### Finding the strain along [010] under uniaxial stress at which TaNbAsP (Cm) reaches a target density

The aim of this numerical experiment is to find the strain along [010] under uniaxial stress at which the density of TaNbAsP (Cm) reaches 9.46 g/cm³, within 0.01 g/cm³, using PBE calculations in VASP. The setup permits computations at -2.4, -1.2, 0, +1.2 and +2.4 %, and no further settings are included in the series.

A first calculation at 0 % gives a value of 9.39 g/cm³. As the current result is too low and stretching a crystal usually lowers its density, the search continues on the side this indicates, with -1.2 %. That run gives 9.43 g/cm³.

From a straight line through the last two points, the target should lie at about -2.1 %. The closest setting that can be used is -2.4 %, which yields 9.46 g/cm³. Since this falls inside the tolerance, the search ends, after three runs in total.

For reference, all runs are summarized below in the order in which they were made.

| strain (%) | density (g/cm³) |
|---|---|
| 0 | 9.39 |
| -1.2 | 9.43 |
| -2.4 | 9.46 |